Problem: which of 12 crystals of space group Cm has a minimum direct gap of 2.22 eV, to within 0.07 eV? We calculate the minimum direct gap with PBEsol in VASP 6.6.1, one candidate at a time. From earlier calculations we have the following values of volume per atom for the candidates.

| candidate | volume per atom (Å³) |
|---|---|
| Mg3Zn2SnO6 | 12.884 |
| Mg3Cd3Te5Se | 32.636 |
| Ti2SnPb3O9 | 12.838 |
| ScAl2Ga2InN6 | 12.168 |
| InB2AsN2 | 16.104 |
| ScAlGa2In2N6 | 12.952 |
| Y4Sc2GaInN8 | 12.824 |
| Al2GaIn3N6 | 13.063 |
| Al6Sb3As2P | 25.554 |
| Al7SbAs2P4 | 22.243 |
| AlInAsP | 24.033 |
| LuScC3N6 | 11.303 |

Previous results for crystals of space group Cm indicate that the minimum direct gap is mostly smaller when the volume per atom is larger. That helps us choose among the candidates. Starting with Al7SbAs2P4, we find a minimum direct gap of 0.61 eV. With the value too low, the next choice is ScAl2Ga2InN6, which has a smaller volume per atom of 12.168 Å³ and gives 2.12 eV. A linear estimate from the last two points suggests a volume per atom near 11.501 Å³. The closest remaining candidate is LuScC3N6, at 11.303 Å³, which gives 2.25 eV. This is the crystal that meets the target of 2.22 eV, so the search is complete.